Shear modulus as a selection criterion for crystals that contain lithium

The task is to find, among 11 crystals that contain lithium, one with a shear modulus of 77.81 GPa to within 3.00 GPa. Candidates are calculated one by one with SevenNet-l3i5 in SevenNet. Earlier calculations give the mean nearest-neighbour distance of every candidate, as set out in the following table.

| candidate | structure | mean nearest-neighbour distance (Å) |
|---|---|---|
| Li3Ag | P6_3/mmc | 2.8378 |
| Li2NbVO6 | R-3 | 1.9319 |
| NaLi3B4O8 | P1 | 1.5300 |
| Li6SeC | R-3m | 2.2650 |
| LiMg2In2Ni3 | P-4m2 | 2.6869 |
| K2NaLiTa4O12 | Amm2 | 2.0724 |
| Li2NbBiS6 | R-3 | 2.4947 |
| LiCuCl2 | P4/mmm | 2.5247 |
| LiZr4CuS8 | F-43m | 2.4096 |
| RbLiTa2O6 | P4/mmm | 2.1715 |
| LiZrSiAs | P4/nmm | 2.6389 |

Earlier results for crystals that contain lithium show that those with a larger mean nearest-neighbour distance mostly have a lower shear modulus. This guides the choice of candidate.

The search begins with Li2NbBiS6, which gives 12.39 GPa. The result falls short of the target. The next candidate is therefore Li2NbVO6, whose mean nearest-neighbour distance is smaller at 1.9319 Å, and it yields 78.03 GPa. With the target of 77.81 GPa met within the tolerance, the search ends here, after two runs, with this crystal.